We determine the pressure at which AlB4As2N3 (Cm) attains a lattice parameter a of 7.973 Å to within 0.001 Å, using r2SCAN+D3(BJ) in VASP. Calculations are available only at 0, 1, 2, 3 and 4 GPa.

The first run, at 2 GPa, gives 7.958 Å. The value obtained so far is too low. It is known that pressure usually shortens the lattice parameters, so the search moves to 0 GPa and obtains 7.973 Å. No further adjustment is required, as this result meets the tolerance.